Calculations with PBE in Quantum ESPRESSO were run for Ba2HfTiO6 (Amm2) to find the strain along [001] under uniaxial stress giving a uniaxial stress of 4.373 GPa, within 0.400 GPa. The available settings were -2.4, -1.2, +1.2 and +2.4 %, and no runs were made at other values.

We started at +1.2 %, which gave 2.146 GPa.

The result was too low, and it is known that more stretching needs more tensile stress. The search therefore moved to +2.4 %, which gave 4.114 GPa.

That result was close enough to 4.373 GPa, so the search stopped after two runs.